We want to find, among 14 crystals with the half-Heusler structure, one with a phonon-limited electron mobility at 300 K of 996.5 cm²/(V s) give or take 40.0 cm²/(V s). Each candidate is calculated in turn using VASP with r2SCAN. Mobilities combine HSE06 bands (VASP) with GGA electron–phonon couplings (Quantum ESPRESSO).

For reference, the candidates and their effective electron masses from earlier calculations are:

```
candidate  electron mass (mₑ)
HfIrSb                   0.22
NbRuBi                   0.32
ZrGaAu                   0.45
LiGaC                    0.29
NbGaPt                   0.15
HfAlAu                   0.38
ScPdP                    0.98
ZrPdGe                   0.71
NbInPt                   0.16
TiInAu                   0.67
TaAlPt                   0.18
LiAlC                    0.27
TaIrGe                   0.28
TiPdGe                   1.18
```

In earlier results for crystals with the half-Heusler structure, the phonon-limited electron mobility at 300 K was mostly lower where the effective electron mass was larger. We use that to pick the next candidate.

1. First up is LiGaC. The calculation gives a phonon-limited electron mobility at 300 K of 518.0 cm²/(V s).
2. Too low, so we pick a candidate with a smaller effective electron mass. NbGaPt has 0.15 mₑ and gives 1401.8 cm²/(V s).
3. A straight line through the last two results puts the target at an effective electron mass of about 0.21 mₑ. Of the candidates left, HfIrSb comes nearest with 0.22 mₑ, and it gives 428.6 cm²/(V s).
4. From the last two results, a linear estimate gives an effective electron mass of about 0.18 mₑ. TaAlPt, at 0.18 mₑ, is the closest remaining candidate, and the calculation gives 1023.3 cm²/(V s).

This is the crystal we were looking for, and the search ends here.